Which pressure gives In6Se7 (P2_1/m) the volume per atom we want?

Calculations with PBEsol, run in GPAW, are used here to find the pressure that brings the volume per atom of In6Se7 (P2_1/m) to 25.1 Å³ within 0.1 Å³. The calculations can only be run at a fixed set of settings: 0, 1, 2 and 3 GPa.

The search opens at 3 GPa, with a result of 23.7 Å³. It is well established that pressure lowers the volume per atom. Given that the current value is too low, 2 GPa is the natural next choice, and it yields 24.1 Å³. A straight line through the last two runs reaches the target at about −0.5 GPa. The nearest available setting is 0 GPa, which gives 25.1 Å³. Close enough: the search is complete.